## Screening of crystals of space group C2/m for a given maximum zone-centre phonon frequency without LO shift

Which of 8 crystals of space group C2/m has a maximum zone-centre phonon frequency without LO shift of 223.57 cm⁻¹, within 4.00 cm⁻¹? Maximum zone-centre phonon frequency without LO shift is calculated for one candidate at a time with vdW-DF-cx in SIESTA 5.4.2.

Values of the mean nearest-neighbour distance, known from earlier calculations, are:

```
candidate,mean nearest-neighbour distance (Å)
AgAsBr4,2.71
InSe,2.71
InS,2.56
LiAsBr4,2.68
ZrHfSe4,2.68
AgAuPd2,2.81
As2Se3,2.58
Al4Ni3,2.41
```

In earlier results for crystals of space group C2/m, mean nearest-neighbour distance and maximum zone-centre phonon frequency without LO shift mostly move in opposite directions: a larger mean nearest-neighbour distance means a lower maximum zone-centre phonon frequency without LO shift. This informs which candidate is tried.

1. For LiAsBr4, the first candidate, the calculation gives 313.17 cm⁻¹.
2. The result exceeds the target. The next choice, AgAuPd2, has a larger mean nearest-neighbour distance of 2.81 Å and gives 207.74 cm⁻¹.
3. The value is too low. AgAsBr4, whose mean nearest-neighbour distance is smaller at 2.71 Å, is calculated next and gives 222.25 cm⁻¹.

The crystal sought has been found, after three runs.